The task here is to find the biaxial strain in the (0001) plane that brings the density of AlGaInP3 (P3m1) to 3.56 g/cm³, with a tolerance of 0.01 g/cm³. The answer comes from calculations with PET-OMat-S using UPET. Calculations are available only at the following settings: 0, +1, +2 and +3 %.

The first run, at 0 %, gives 3.72 g/cm³. The value so far is too high. Since stretching a crystal usually lowers its density, the next setting should lie on the side this indicates, so we try +2 %. It gives 3.61 g/cm³. A straight line through the last two runs reaches the target at about +2.9 %. The nearest available setting is +3 %, which gives 3.56 g/cm³. This is within the tolerance of the target, so the search ends here.